# Picking out one of the crystals of four elements by its Debye temperature

Goal: find a crystal among 14 crystals of four elements with a Debye temperature of 413.3 K ± 20.0 K. Each candidate gets its own MACE-MPA-0 run in MACE. Here is the known mean atomic mass for every candidate:

| candidate | structure | mean atomic mass (u) |
|---|---|---|
| La4Te3SO4 | Cm | 86.21 |
| Ba3Zr2HfO9 | P-3m1 | 61.13 |
| NaLaRu2O6 | P4/mmm | 46.00 |
| B6AsP2N3 | P31m | 20.31 |
| Cr2AlWN4 | P3m1 | 46.36 |
| LuScTi2O6 | P-3m1 | 41.17 |
| Mn3Fe3GeSn | P-6m2 | 65.46 |
| Li8SnPbO8 | Amm2 | 28.30 |
| Zn3TeSeS | P3m1 | 72.46 |
| Mg2Zn2TeSe3 | R3m | 67.99 |
| NaLaHf2O6 | Cmmm | 61.49 |
| Zr2TiNbO8 | Pmmm | 37.60 |
| ZrHfV2S8 | P1 | 52.34 |
| Li4ZrTiO6 | C2 | 21.90 |

Past results on crystals of four elements point one way. A higher mean atomic mass usually comes with a lower Debye temperature, and that helps decide what to try.

First candidate: ZrHfV2S8. Its Debye temperature comes out at 323.4 K. Too low. Going to a lower mean atomic mass, I picked LuScTi2O6 (41.17 u), which gives 467.2 K. The last two results, joined by a straight line, point to a mean atomic mass of about 45.36 u. Among the candidates left, NaLaRu2O6 is nearest, with 46.00 u, and gives 402.8 K. This crystal fits the target of 413.3 K. The search ends here.